Finding the pressure that gives H8C14N (C2/c) the wanted band gap

We look for the pressure that gives H8C14N (C2/c) a band gap of 1.237 eV, within 0.010 eV, using rVV10 calculations in the unnamed plane-wave code. Runs can only be set up at the following settings: 0, 1.5, 3, 4.5 and 6 GPa.

The first run, at 0 GPa, gives 1.446 eV. Since the starting setting was an extreme one and its result came out too high, the search can only move in one direction. Trying 1.5 GPa gives 1.377 eV.

Next, a linear estimate from the last two runs gives about 4.5 GPa, so the run is made at 4.5 GPa. It gives 1.266 eV. Right direction, but not far enough yet. A run at 6 GPa gives 1.235 eV. The target of 1.237 eV is now met within the tolerance, and the search is complete.